### Selecting crystals of three elements by minimum direct gap

Among 15 crystals of three elements, the one sought has a minimum direct gap of 2.456 eV, allowing 0.200 eV. Its minimum direct gap is obtained candidate by candidate with HSE06@PBE in GPAW 26.7.0. The geometries used here come from an earlier relaxation with r2SCAN.

For every candidate the mean atomic mass is already available:

| candidate | structure | mean atomic mass (u) |
|---|---|---|
| Zn2SnF6 | P-62m | 40 |
| Tl6Br5Cl | C2/m | 138 |
| TaTl3O4 | I-43m | 107 |
| Li4HN | I4_1/a | 7 |
| Si3GeO8 | P-4m2 | 24 |
| KPb2Br5 | I4/mcm | 107 |
| Mg4Zn3O7 | C2/m | 29 |
| Hg2ICl | I4mm | 141 |
| Sr2ZrO4 | I4/mmm | 47 |
| NaBiO3 | R3c | 56 |
| Ca5ZnO6 | P2/m | 30 |
| Al4GeO8 | C2/m | 24 |
| Si2GeO6 | C2 | 25 |
| Tl2ICl | P4/mmm | 143 |
| CaZrO3 | P4mm | 36 |

Within crystals of three elements, earlier results link a higher mean atomic mass to a smaller minimum direct gap in most cases, which guides the choice of candidates.

The first candidate is Li4HN, with a minimum direct gap of 3.537 eV. Since the result exceeds the target, Zn2SnF6 follows, its mean atomic mass being higher at 40 u. The result is 4.595 eV. The rule of thumb fails for Zn2SnF6, whose result moved away from the target. The search continues with this in mind, as mean atomic mass is not all that matters. Since the result exceeds the target, KPb2Br5 follows, its mean atomic mass being higher at 107 u. The result is 3.940 eV. With the result too high, Tl2ICl is chosen for its higher mean atomic mass of 143 u. It returns 2.285 eV. This crystal matches the target of 2.456 eV and is the one that was looked for. The search ends after four runs.